The density of crystals of the NiAs type: selecting a candidate with a desired value

The aim here is to identify, among 8 crystals of the NiAs type, a crystal whose density equals 5.3 g/cm³ within 0.3 g/cm³. Candidates are calculated one after another with RPBE in VASP 6.6.1.

The following table lists the candidates together with their known mean atomic mass.

| candidate | mean atomic mass (u) |
|---|---|
| GaN | 41.87 |
| MoN | 54.98 |
| SiC | 20.05 |
| HfN | 96.25 |
| CrN | 33.00 |
| ZrGe | 81.93 |
| TiN | 30.94 |
| TaN | 97.48 |

Among crystals of the NiAs type, a higher mean atomic mass has in earlier results mostly gone together with a higher density. The search draws on this tendency. CrN is calculated first and gives 6.6 g/cm³. The result lies above the target. A candidate with a lower mean atomic mass is therefore selected, namely SiC, at 20.05 u, and its calculation yields 3.9 g/cm³. A straight line through the last two results places the target at a mean atomic mass of about 26.76 u. Of the remaining candidates, TiN comes closest, with 30.94 u, and gives 5.2 g/cm³. This crystal thus satisfies the criterion, and the search ends here.